For LaHfNO2 (I2_12_12_1), the question is which strain along [100] under uniaxial stress gives a density of 8.69 g/cm³ within 0.01 g/cm³. Each run is a SevenNet-l3i5+D3(BJ) calculation in SevenNet 0.13.0. The answer is limited to the computed settings, which are -1, -0.5, 0, +0.5 and +1 %.

Starting at 0 %, the run gives 8.74 g/cm³.

The value so far is too high. Since stretching a crystal usually lowers its density, the next run uses +1 %, which gives 8.69 g/cm³. The result lies within the tolerance, and the search stops here.